### Volume per atom of Pd (fcc) as a function of biaxial strain in the plane normal to [001]

The aim is to find the biaxial strain in the plane normal to [001] at which the volume per atom of Pd (fcc) reaches 14.84 Å³, within 0.01 Å³. This is determined by calculations with r2SCAN in the unnamed plane-wave code. Calculations are available only at the following settings: -3, -2.5, -2, -1.5, -1, -0.5 and 0 %.

A first calculation is carried out at −2 %. It gives 14.80 Å³.

At this stage the result is too low. It is known that stretching a crystal usually gives it more volume. The search therefore moves to −1 %, where the calculated value is 14.88 Å³.

A straight line through the last two runs reaches the target at about −1.50 %. The nearest available setting is −1.5 %, which gives 14.84 Å³.

The deviation from 14.84 Å³ is within the tolerance. The search is therefore complete after three runs.